For ZnO (rock salt), which pressure gives a lattice parameter a of 4.19 Å, within 0.01 Å? I find out by running PBEsol calculations in Quantum ESPRESSO. Keep in mind that the calculations cover just 0, 3, 6 and 12 GPa. Values in between were not computed.

The first calculation is at 0 GPa. It gives 4.27 Å. With the value too high, I look at what we know: pressure usually shortens the lattice parameters. This points me to 3 GPa, and that run gives 4.25 Å. I fit a straight line to the last two runs and read off about 12.0 GPa. The run at 12 GPa, the nearest available setting, gives 4.19 Å. Close enough: the search finishes here, after three runs in total.